The task is to find the share of I replaced by F at which the lattice parameter a of NaI (rock salt) reaches 5.922 Å, within 0.090 Å. We answer it with PBEsol calculations in Quantum ESPRESSO. Calculations are available only at 0, 25, 50, 75 and 100 %, so the answer has to be chosen from among these settings.

The search opens with a run at 0 %, which gives 6.407 Å.

We started at one end of the available settings, and the value there is too high. Only the settings on the opposite side can help, so the next run uses 25 % and yields 6.185 Å.

On a straight line through the last two points, the target lies at about 55 %. The closest setting we can use is 50 %, and there the result is 5.877 Å.

This is within the tolerance, so the search ends here after three runs.